**Matching a target change in volume per atom within germanium-doped crystals that contain carbon**

Which of 11 germanium-doped crystals that contain carbon reaches a change in volume per atom of 3.69 %? A deviation of up to 0.20 % is accepted. The candidates are calculated one after the other, using PET-OMat-S in UPET.

Input data: the distance to the site's neighbours of each candidate, from earlier calculations.

| candidate | crystal structure | defect | mean distance to neighbours (Å) |
|---|---|---|---|
| C | diamond | Ge-doped, cell of 54 atoms | 1.7818 |
| Y2C3N6 | C2/m | Ge-doped, cell of 33 atoms | 1.7602 |
| Al4C3 | R-3m | Ge-doped, cell of 28 atoms | 2.0113 |
| ZrHfAl4C5 | R3m | Ge-doped, cell of 33 atoms | 1.9939 |
| MnCN2 | R-3m | Ge-doped, cell of 32 atoms | 1.7719 |
| Si4PbC5 | R3m | Ge-doped, cell of 40 atoms | 2.0124 |
| Ti3AlC | Pm-3m | Ge-doped, cell of 40 atoms | 2.9409 |
| ZrHfC2 | R-3m | Ge-doped, cell of 64 atoms | 2.5127 |
| TiMo3C2N2 | P-3m1 | Ge-doped, cell of 32 atoms | 2.3708 |
| TiV3Al2C2 | P3m1 | Ge-doped, cell of 32 atoms | 2.8315 |
| VGaC2 | Cm | Ge-doped, cell of 40 atoms | 1.9982 |

For germanium-doped crystals that contain carbon, earlier results link the distance to the site's neighbours to the change in volume per atom. A larger distance to the site's neighbours mostly means a smaller change in volume per atom. Candidates are chosen accordingly.

The first candidate is Ge-doped TiV3Al2C2. Its change in volume per atom comes out as -0.28 %. The value lies below the target. So the next candidate should have a smaller distance to the site's neighbours. Ge-doped ZrHfAl4C5 is chosen, at 1.9939 Å. Its result is 0.02 %. Too low. The next pick is Ge-doped Y2C3N6, whose distance to the site's neighbours is smaller, at 1.7602 Å. It gives 5.17 %. A linear estimate from the last two results gives a distance to the site's neighbours of about 1.8274 Å. The closest remaining candidate is Ge-doped C, with 1.7818 Å. Its result is 3.59 %. Its value meets the target of 3.69 % within the tolerance. The search stops with this crystal.